### Selecting from crystals of space group P-6 by Young's modulus

The search covers 13 crystals of space group P-6 and looks for a Young's modulus of 96.1 GPa, allowing 10.0 GPa. Candidates are calculated singly with PET-OMat-S, using UPET.

The following table gives the mean nearest-neighbour distance of the candidates, taken from calculations made earlier.

```
candidate	mean nearest-neighbour distance (Å)
Si3Ge3P8	2.293
Pd6Si2Ge	2.509
TaWCN	2.081
ZrVRuN3	2.088
HfWN2	2.077
Ni6SiGe2	2.362
Ni6Si2Ge	2.347
Ta2VP3	2.419
Ta2NbN3	2.089
Ta3Co3SiGe2	2.442
Pt6Si2Ge	2.464
Ca3Ag3As2P	2.815
TaV4WC6	2.136
```

Among crystals of space group P-6, earlier results show that those with a larger mean nearest-neighbour distance mostly have a lower Young's modulus. This guides the choice of the next candidate.

The first candidate is HfWN2, whose Young's modulus comes out as 382.6 GPa. This is too high, so the next candidate should have a larger mean nearest-neighbour distance. The choice is Pd6Si2Ge, whose mean nearest-neighbour distance is 2.509 Å, and it gives 133.6 GPa. Since the result lies above the target, a crystal with a larger mean nearest-neighbour distance is taken next: Ca3Ag3As2P, at 2.815 Å, which gives 93.3 GPa. Since the result lies within the tolerance around the target of 96.1 GPa, this crystal is the one sought, and the search is complete.